Finding the shear strain between [010] and [100] at which Ti2TaPd3Si3 (Amm2) reaches a set mean nearest-neighbour distance

Calculations with PBE in SIESTA determine at which shear strain between [010] and [100] the mean nearest-neighbour distance of Ti2TaPd3Si3 (Amm2) reaches 2.5167 Å, to within 0.0006 Å. No setting other than 0, +1.5, +3 and +4.5 % can be run.

A first calculation at 0 % returns 2.5216 Å. Starting from an end of the range gave a value that was too high. All remaining settings lie on one side, and +1.5 % is next. The result is 2.5209 Å.

Right direction, not far enough. The run at +3 % gives 2.5166 Å. The result lies close enough to 2.5167 Å, within the tolerance, and the search is complete.